Finding the pressure that gives HfAl2PbO6 (I-42m) a chosen volume per atom

The question is this. At what pressure does the volume per atom of HfAl2PbO6 (I-42m) reach 9.998 Å³, within 0.040 Å³? We answer it with PBEsol calculations in GPAW. Runs are only possible at 0, 5, 10 and 20 GPa.

A first calculation at 0 GPa gives 10.333 Å³. The current value is too high. It is known that pressure lowers the volume per atom. This points towards 10 GPa, which gives 9.870 Å³. From the last two runs, a linear estimate gives roughly 7.2 GPa. The closest setting we can use is 5 GPa. There the value is 10.086 Å³. Settings 5 GPa and 10 GPa sit next to each other. Their results lie either side of 9.998 Å³. Neither falls within the tolerance. The best available is 5 GPa, at 10.086 Å³. Drawing a line between the two results gives about 7.0 GPa.

The table below lists every run described above, in the order in which they were made.

| pressure (GPa) | volume per atom (Å³) |
|---|---|
| 0 | 10.333 |
| 10 | 9.870 |
| 5 | 10.086 |